# Finding the biaxial strain in the (010) plane at which NiCu2Pt (C2/m) reaches a target density

The goal is a density of 12.1 g/cm³ for NiCu2Pt (C2/m), within 0.1 g/cm³, by adjusting the biaxial strain in the (010) plane. The runs below were done with PET-OMat-S in UPET. Only the following settings can be run: -1.5, 0, +1.5 and +3 %.

I started at 0 %, which gives 12.6 g/cm³. Here it helps to recall that stretching a crystal usually lowers its density. The value is currently too high, so the next run uses +1.5 % and gives 12.3 g/cm³.

From a straight line through the two most recent results, the target should be at about +2.5 %. The run at +3 %, as close as possible to that, gives 12.1 g/cm³. That falls within the tolerance around the target, which ends the search.